Pressure as a means of fixing the static permittivity of GaN (wurtzite)

Aim: to find the pressure at which the static permittivity of GaN (wurtzite) reaches 9.9, within 0.1. Method: PBEsol calculations in VASP 6.6.1. Calculations can be carried out at the following settings only: 0, 4, 8 and 12 GPa.

At 0 GPa the first result is 10.4.

The first run used an end setting of the range and its result was too high, so only settings on one side remain. The next is 8 GPa, which gives 9.8. With this result inside the tolerance, the search is concluded.